Among 14 crystals of space group Fm-3m, a crystal is sought whose band gap equals 4.0 eV, within 0.2 eV. Each candidate is calculated in turn with r2SCAN in GPAW. For each candidate, the formation energy is known from earlier calculations and is given here.

```
candidate  formation energy (eV/atom)
Rb2GeF6                       −2.9959
Li3Bi                         −0.6233
TiTaPb2O6                     −2.3955
TaPb2BiO6                     −1.7496
Na2PtI6                       −0.8172
Na3Bi                         −0.4916
K3W                            2.0317
K2NiF6                        −2.4726
Rb3Sb                         −0.5021
In3W                           0.9150
Ba2YTaO6                      −3.4666
Rb2PbCl6                      −1.5760
BaSrZr2O6                     −3.5745
KLaHf2O6                      −3.4467
```

Previous results show a trend within crystals of space group Fm-3m: a higher formation energy mostly goes with a smaller band gap. The search uses this to choose.

As a starting point, Na3Bi is calculated, giving a band gap of 0.3 eV. Too low a result leads to Ba2YTaO6, a candidate with a lower formation energy (−3.4666 eV/atom). The calculation gives 4.0 eV. This crystal is therefore the one sought, and the search ends.